Calculations with PBE in VASP 6.6.1 determine at which biaxial strain in the (001) plane the mean nearest-neighbour distance of Zr2TiPdSi4 (Pm) comes to 2.4852 Å within 0.0030 Å. The available settings are limited to -3.6, -2.4, -1.2 and 0 %.

At −1.2 %, the first calculation yields 2.5048 Å.

The current value is too high. Since stretching a crystal usually moves its atoms apart, the next run uses −3.6 % and gives 2.4689 Å.

From a straight line through the two most recent runs, the target lies at roughly −2.5 %. At −2.4 %, the closest available setting, we find 2.4861 Å.

The result meets the target of 2.4852 Å within the tolerance, so the search stops after three runs.